Calculations with HSE06@PBE, carried out in GPAW, are used to find the pressure that brings the minimum direct gap of MgZnIn4O8 (F-43m) to 2.973 eV, within 0.020 eV. The crystal structures had been relaxed with PBE before these calculations. Of all possible settings, only 0, 3, 6 and 9 GPa are covered by calculations.

The search begins at 3 GPa, with a result of 3.092 eV. The result exceeds the target. To find the direction, a second run follows at 9 GPa and yields 3.299 eV. Drawing a straight line through the two latest results puts the target near −0.4 GPa. At 0 GPa, the nearest setting, the result is 2.973 eV. That result meets the target of 2.973 eV within the tolerance, so no further runs are needed.